Question: which of 9 crystals of four elements has an effective electron mass of 0.869 mₑ, within 0.030 mₑ? The effective electron mass is calculated for one candidate at a time, with PBEsol+D3(BJ) in VASP. Relaxation of the structures was done separately, with r2SCAN, before the runs listed here. From previous calculations, the band gap of each candidate is listed below.

| candidate | structure | band gap (eV) |
|---|---|---|
| Al4GaP4N | Imm2 | 0.518 |
| CsRbBr2O6 | R3m | 3.980 |
| BaCaSn2O6 | P4/mmm | 1.236 |
| MgZnCdO3 | Cm | 0.940 |
| BaSn2PbO6 | P4/mmm | 1.098 |
| SiBPN4 | R3 | 4.127 |
| Sr2SiGeO6 | Fm-3m | 1.315 |
| MgZn7Se2S6 | P3m1 | 1.494 |
| CaMgCdO3 | C2/m | 1.662 |

Choice of candidate uses a trend from earlier results: among crystals of four elements, those with a larger band gap mostly have a larger effective electron mass.

For BaCaSn2O6, taken first, the effective electron mass is 0.193 mₑ. The result lies below the target. The next candidate therefore has a larger band gap: CsRbBr2O6, at 3.980 eV, which gives 0.866 mₑ. This crystal fits the target, and the search ends after two runs.